Problem: at which biaxial strain in the (11-20) plane does the mean nearest-neighbour distance of BaSb2O6 (P-31m) reach 2.078 Å, within 0.001 Å? We answer this with calculations using PBEsol in VASP. Runs are possible only at the settings -3.6, -2.4, -1.2 and 0 %.

Step 1: run at 0 %. The value is 2.085 Å. Physics helps here: stretching a crystal usually moves its atoms apart. The current value is too high. So we move to -1.2 %. Its result is 2.077 Å. This lies within the tolerance, so we are done.